# Strain along [1-100] under uniaxial stress and the uniaxial stress of Li3N (P6_3/mmc)

The task is to find the strain along [1-100] under uniaxial stress that brings the uniaxial stress of Li3N (P6_3/mmc) to 2.21 GPa. A deviation of up to 0.30 GPa is accepted. We use WC in SIESTA. The available settings are -3, -1.5, +1.5 and +3 %. No others can be used.

A first run at -1.5 % gives -1.84 GPa. A value that is too low calls for a change of setting. Since more stretching needs more tensile stress, the change went toward +1.5 %. This gave 1.36 GPa. The last two runs suggest, on a straight line, about +2.3 %. So the next run is at +3 %, the nearest setting. It gives 2.38 GPa. The result lies within the tolerance. No further runs are needed.